Target: a mean nearest-neighbour distance of 2.522 Å ± 0.001 Å for Ge3Sn (P3m1). Setting varied: biaxial strain in the (0001) plane. Method: PBEsol, run in GPAW. The accessible settings are limited to -0.8, 0, +0.8 and +1.6 %.

Starting at 0 %, the result is 2.514 Å.

So far the value is too low, and stretching a crystal usually moves its atoms apart. Hence the next run uses +0.8 %. Result: 2.522 Å.

That is within the tolerance. The search stops here, after two runs.